Among 12 crystals that contain cadmium, I searched for one with an effective electron mass of 0.26 mₑ, within 0.01 mₑ. The calculations used PBE in VASP 6.6.1, one candidate per run. Earlier calculations give the minimum direct gap of each candidate. Here they are:

```
candidate,minimum direct gap (eV)
CdSn4Te2S3 (R3m),0.66
RbScCdN2 (P-4m2),1.32
Mg2ZnCdS4 (P3m1),1.92
HfCd2SnO6 (R3),1.78
Cd3TeSeS (Cm),0.42
Zn3CdTe4 (P3m1),0.76
Zn2Cd3TeSe4 (Cm),0.58
Y2ZrCdO6 (P2_1/c),2.03
Mg2Cd3Te4S (Cm),1.12
Mg2Cd3Te4Se (R3m),0.61
MgCd4Se5 (R3m),0.73
Cd2Sn3O8 (C2/m),1.07
```

Earlier results for crystals that contain cadmium show that those with a larger minimum direct gap mostly have a larger effective electron mass. I used that to choose among the candidates.

Cd2Sn3O8 came first. Its effective electron mass is 0.21 mₑ. The result is below the target. I moved to a crystal with a larger minimum direct gap, RbScCdN2 with 1.32 eV. It comes out at 0.25 mₑ. That settles it, after two runs in total.